For ScRu (CsCl type), we want the strain along [110] under uniaxial stress at which its volume per atom equals 15.807 Å³ within 0.010 Å³. Runs with PBEsol in VASP settle this. Only the settings -3, -1.5, 0, +1.5 and +3 % were available for the calculations.

Our first run is at 0 %, and it comes out at 15.912 Å³. The value so far is too high. Since stretching a crystal usually gives it more volume, the next setting should lie on the side that corrects this, so we try -3 %, which gives 15.774 Å³. Since the results at -3 % and 0 % bracket the target, the next run is at -1.5 %, in between. The result is 15.839 Å³. Between the neighbouring settings -3 % and -1.5 %, the result passes from one side of 15.807 Å³ to the other, yet neither value is within the tolerance. We therefore keep -1.5 %, which gives 15.839 Å³. A straight line through the two results suggests that the target would be met at about -2.2 %.